Goal: a minimum direct gap of 6.03 eV for SiO2 (P3_121), within 0.01 eV, by choosing the biaxial strain in the (0001) plane. Method: PBEsol, run in VASP. Runs are available only at -1.5, 0, +1.5 and +3 %.

The first run, at 0 %, gives 5.99 eV. Too low so far. We cannot yet tell which way to move. The second run, at +1.5 %, yields 5.94 eV. Draw a straight line through the last two results. It meets the target near -1.2 %. We run the nearest setting, -1.5 %, and get 6.04 eV. The result is close enough to 6.03 eV. The search is complete after three runs.